The density of GaAlN2 (P3m1) is to reach 4.68 g/cm³ within 0.01 g/cm³. The biaxial strain in the (11-20) plane needed is found by calculations with CHGNet 0.3.0 in the chgnet package. Of all settings, only -2.4, -1.6, -0.8 and 0 % can be used for runs.

At 0 %: 4.64 g/cm³.

The value so far is too low. Since stretching a crystal usually lowers its density, the next setting is -0.8 %, which gives 4.68 g/cm³. That matches 4.68 g/cm³ within tolerance, and the search stops here, after two runs.